The aim here is to find the share of Ba replaced by Sr at which the density of Ba4BiSb (I4mm) equals 5.56 g/cm³ to within 0.04 g/cm³. The calculations use LDA as implemented in SIESTA. Calculations are available only at 0, 25, 50, 75 and 100 %.

A first calculation at 50 % yields 5.68 g/cm³. Since the result is too high and its dependence on the setting is not yet known, a second run follows at 25 %. It yields 5.81 g/cm³. A linear estimate from the last two runs places the target near 73 %. The closest setting that can be used is 75 %, and it yields 5.57 g/cm³. The search ends at 75 % with a value of 5.57 g/cm³, which lies within the tolerance.

The table below lists all runs described above in the order in which they were carried out.

```
share replaced (%)  density (g/cm³)
50                             5.68
25                             5.81
75                             5.57
```